Calculations with PBEsol in the unnamed code are used to find out which uniaxial strain along z brings the minimum direct gap of K2Se (antifluorite) to 2.31 eV, to within 0.01 eV. Calculations can only be carried out at the following settings: -3, -2.5, -2, 0 and +1.5 %.

The first run, at 0 %, gives 2.27 eV. Because the result is too low and the direction is not yet known, a second run is made at +1.5 %. This gives 2.22 eV.

Following a straight line through the last two points, the target should be reached at about -1.20 %. At -2 %, the closest setting available, the result is 2.31 eV. This meets the target of 2.31 eV within the tolerance, and the search ends.